The target is a mean nearest-neighbour distance of 2.4394 Å for Se (P3_221), within 0.0005 Å, and the variable to adjust is the biaxial strain in the (0001) plane. Each run was a calculation with PBE+D3(BJ) in Quantum ESPRESSO 7.5. Only a fixed set of settings was available for the calculations, namely -1, -0.5, 0, +0.5 and +1 %, so the answer has to be one of these.

At 0 %, the first calculation gives 2.4421 Å. This is too high. One result is not enough to tell which way to move, so a second run was done at +1 %, and it gives 2.4370 Å. A linear estimate based on the last two runs gives about +0.53 %. The nearest available setting is +0.5 %, and there the result is 2.4395 Å. The result is within the tolerance of the target, so the search finished after three runs.